**Finding the strain along [11-20] under uniaxial stress that gives GaIn3As3P (R3m) a target transverse strain**

At which strain along [11-20] under uniaxial stress does the transverse strain of GaIn3As3P (R3m) come to -0.506 %, within 0.100 %? We answer this with calculations using GFN1-xTB in tblite. The setup permits runs at -3, -1.5, +1.5 and +3 %. No intermediate or further settings enter the calculation.

The first run, at +3 %, gives -1.019 %. So far the value is too low. We know that a crystal that is stretched in one direction usually shrinks across it. The next run therefore uses -1.5 % and returns 0.493 %. From a linear estimate through the last two points, the target lies at about +1.5 %. At the nearest setting, +1.5 %, we find -0.503 %. This lies within the tolerance, and the search ends after three runs.